### Finding the pressure that gives GaSb (zinc blende) a chosen Young's modulus

This section describes a search: at which pressure does the Young's modulus of GaSb (zinc blende) come to 88.05 GPa, within 0.50 GPa? The calculations were done with PBEsol, using Quantum ESPRESSO 7.5. Only the settings 0, 2, 4, 6 and 8 GPa can be computed, and the search is restricted to these values.

The search begins at 0 GPa, with a result of 77.52 GPa.
Because the first run already sat at the end of the range and came out too low, every remaining setting lies on one side of it. We therefore continued with 4 GPa and obtained 86.00 GPa.
The last step went the right way but not far enough, so we go on to 8 GPa. It gives 89.23 GPa.
Drawing a straight line through the last two results, we expect the target at about 6.5 GPa. The nearest setting we can use is 6 GPa, and it gives 87.98 GPa.
Since this is within the tolerance, we stop here.